Calculations with PBEsol in Quantum ESPRESSO are used to find the share of Rb replaced by Cs at which the Debye temperature of RbI (rock salt) comes to 107.69 K, to within 1.00 K. Calculations are available only at 0, 25, 50, 75 and 100 %.

At 25 %, the starting point, the calculation gives 104.83 K.

This is below the target. As a single run does not show which direction to take, a second run is made at 0 %. It gives 110.05 K. Between the neighbouring settings 0 % and 25 % the result passes through 107.69 K, but neither setting gives a value within the tolerance. The closest result, 110.05 K, belongs to 0 %. A linear estimate places the target at about 11 %.